## Finding the biaxial strain in the (100) plane that sets the mean nearest-neighbour distance of Ba2ZrSnO6 (P4/mmm)

At what biaxial strain in the (100) plane does the mean nearest-neighbour distance of Ba2ZrSnO6 (P4/mmm) reach 2.2508 Å, to within 0.0020 Å? We answer this with calculations using PET-OMAD-S in UPET. Runs are available at -1.5, 0, +1.5 and +3 % only, so the answer must be sought among these settings.

We begin at -1.5 % and obtain 2.2154 Å. As the current value is too low and stretching a crystal usually moves its atoms apart, the search moves to 0 %. This gives 2.2390 Å. The last step went the right way but not far enough, so we go further, to +3 %. This gives 2.2591 Å. Drawing a straight line through the two most recent results, we expect the target near +1.8 %. We therefore run at +1.5 %, the closest setting to hand, and obtain 2.2502 Å. We are within the tolerance, so the search is complete.

The runs described above are listed in the table below, in the order in which they were carried out.

| strain (%) | mean nearest-neighbour distance (Å) |
|---|---|
| -1.5 | 2.2154 |
| 0 | 2.2390 |
| 3 | 2.2591 |
| 1.5 | 2.2502 |